## On the biaxial strain in the (001) plane required for a given band gap of Na2CoSnO4 (C2/m)

For Na2CoSnO4 (C2/m), the biaxial strain in the (001) plane is sought at which the band gap comes to 1.395 eV, within 0.010 eV. Each run is a calculation with r2SCAN in the unnamed plane-wave code. The set of settings at which calculations were possible is limited to -2, -1, 0, +1 and +2 %.

At 0 %, the initial run yields 1.303 eV. Being too low, the first value calls for a second run, since the appropriate direction cannot be inferred from one result. At +2 %, the value is 1.171 eV.

A straight line through the preceding two runs meets the target at approximately −1.4 %. Since −1 % is the nearest setting available, the calculation is made there, giving 1.356 eV. On a linear estimate from the last two points, the target should be reached at roughly −1.6 %. At −2 %, the nearest setting available, the calculation gives 1.399 eV. The result is therefore within the tolerance, and the search concludes.